# Share of Se replaced by S and the band gap of PbSe (single layer)

We search for the share of Se replaced by S that brings the band gap of PbSe (single layer) to 1.477 eV within 0.010 eV, using revTPSS in VASP 6.6.1. We can run calculations only at 0, 37.5, 50, 87.5 and 100 %.

Starting at 50 %, the result is 1.505 eV. Too high. Since one point does not fix the direction, a second run at 37.5 % follows and yields 1.472 eV. This lies within the tolerance around the target of 1.477 eV, so the search stops after two runs. Interpolating the results gives about 39.4 % for exactly 1.477 eV.